**Minimum direct gap across crystals of space group Fm-3m that contain fluorine: finding a suitable candidate**

The task is to find which of 12 crystals of space group Fm-3m that contain fluorine has a minimum direct gap of 6.86 eV, within 0.10 eV. The minimum direct gap is computed with PBE in the unnamed code, one candidate at a time.

From earlier calculations, the volume per atom of each candidate is already known:

```
candidate  volume per atom (Å³)
YF3                        10.9
Cs2SiF6                    20.9
Cs3AlF6                    20.9
Cs2YAgF6                   20.7
LiInTl2F6                  15.8
BiF3                       12.1
LaF3                       12.6
SbF3                       11.6
ZrZnF6                     16.9
AsF3                       10.1
Rb2SiF6                    17.9
K2SiF6                     15.8
```

We rely on a trend seen earlier for crystals of space group Fm-3m that contain fluorine: where the volume per atom is larger, the minimum direct gap is mostly larger as well. This helps decide which candidate comes next.

The calculation for BiF3, our first candidate, returns 4.11 eV.

To bring the value up toward the target, we try a larger volume per atom. Rb2SiF6, at 17.9 Å³, gives 6.95 eV.

This crystal meets the target of 6.86 eV within the tolerance, so it is the one we were looking for, found after two runs.